The task is to find, among 14 crystals that contain lead, one with a transverse speed of sound of 0.941 km/s within 0.060 km/s. Candidates are calculated one after another using PET-OMAD-S in UPET.

Earlier calculations give the mean nearest-neighbour distance of each candidate, as listed in the table below.

```
candidate,structure,mean nearest-neighbour distance (Å)
ZnPbAsP,I2_12_12_1,2.446
NaPb,P4/mmm,3.357
Ba3PbTe4,Pm-3m,3.418
PtPbTeSe,R3m,2.749
CdSnPbSe3,P3m1,2.910
CdPb5S6,C2/m,2.816
Si4Ge5Pb,I-4m2,2.439
MgPtPb,Imma,2.758
LaPb3,Cu3Au type,3.468
Ru4Si3Pb,R3,2.438
CsPbBr2Cl,P4/mmm,3.109
GeSn2Pb4C,P3m1,2.580
MgPb3Se4,Pm-3m,2.993
SiGePbC,R3m,2.110
```

For crystals that contain lead, previous calculations suggest that as the mean nearest-neighbour distance rises, the transverse speed of sound tends to fall. We choose the next candidate on that basis.

For ZnPbAsP, the first candidate, the calculated transverse speed of sound is 1.847 km/s.

The value lies above the target, and the next choice is therefore CsPbBr2Cl, with a larger mean nearest-neighbour distance of 3.109 Å. Its result is 1.296 km/s.

The result is above the target, so we move to a crystal with a larger mean nearest-neighbour distance. We choose NaPb (3.357 Å), which gives 1.343 km/s.

Contrary to the rule of thumb, NaPb takes us further from the target. Clearly the mean nearest-neighbour distance does not decide everything, but we carry on. Since the value is too high, we try LaPb3, whose mean nearest-neighbour distance is larger at 3.468 Å. The result is 0.902 km/s.

This crystal meets the requirement, so no further candidates need to be checked.